## Pressure as a means to set the minimum direct gap of CaS (rock salt)

The question is at which pressure the minimum direct gap of CaS (rock salt) reaches 4.965 eV, within 0.008 eV. Calculations with G0W0@LDA in ABINIT 10.8.3 answer it. The crystal structures had been relaxed with PBEsol before these calculations. The calculations cover only the settings 0, 1, 2, 3 and 4 GPa.

The search starts at 0 GPa. This gives 5.008 eV. Too high a result at the end of the range leaves only one direction open. The first run gave such a result. The next run therefore uses 2 GPa. It yields 4.933 eV.

A straight line through the last two runs reaches the target at about 1.1 GPa. The nearest setting available is 1 GPa. It gives 4.971 eV. This is within the tolerance. The search ends here.